# Screening crystals of space group Cm by band gap

This part looks for a crystal among 12 crystals of space group Cm whose band gap is 0.96 eV, with a tolerance of 0.08 eV. Candidates are calculated one after the other with r2SCAN, using GPAW 26.7.0. For the relaxation of the crystal structures, r2SCAN+D3(BJ) was used, a different method from the one behind these values. The table below lists the known mean atomic mass for each of the candidates.

| candidate | mean atomic mass (u) |
|---|---|
| Mo2SeS3 | 61 |
| NbMoS4 | 53 |
| NbMoSe2S2 | 68 |
| AlGa3B2N6 | 28 |
| AlGaBN3 | 25 |
| Ga4Se3S | 68 |
| In4Te2SeS | 103 |
| Ga2In2Se3S | 80 |
| ReWS4 | 83 |
| Al8Te2Se3S3 | 50 |
| NbWS4 | 67 |
| Pt3TeSe4S | 118 |

Among crystals of space group Cm, the band gap has mostly been found to decrease as the mean atomic mass becomes higher in earlier results, so this helped decide which candidate to try next.

The first candidate is ReWS4, and its band gap comes out as 0.00 eV.

Since the result is below the target, a crystal with a lower mean atomic mass is chosen next. This is Al8Te2Se3S3, whose mean atomic mass is 50 u, and it gives 1.46 eV.

A straight line through the two latest results points to a mean atomic mass near 61 u. The remaining candidate closest to this is Mo2SeS3 (61 u). The calculation yields 0.93 eV.

This matches the target of 0.96 eV within the tolerance, so the search among the crystals ends here.